## Search over thickness of a film with (110) faces for a given density of states near the Fermi level of Mo (bcc)

Which thickness of a film with (110) faces brings the density of states near the Fermi level of Mo (bcc) to 0.94 states/eV per atom, within 0.01 states/eV per atom? Calculations with revPBE, done in GPAW 26.7.0, settle this. Before these calculations, the structures had been relaxed with LDA. Runs are possible only at 4.4, 8.8, 13.2 and 17.6 Å.

The first run, at 4.4 Å, gives 1.04 states/eV per atom. Run 1 was at an end of the available range. The value was too high. The search continues on the one remaining side. Setting 13.2 Å gives 0.82 states/eV per atom. The results at 4.4 Å and 13.2 Å bracket the target. So 8.8 Å is next. Result: 0.94 states/eV per atom. This is close enough. The search stops.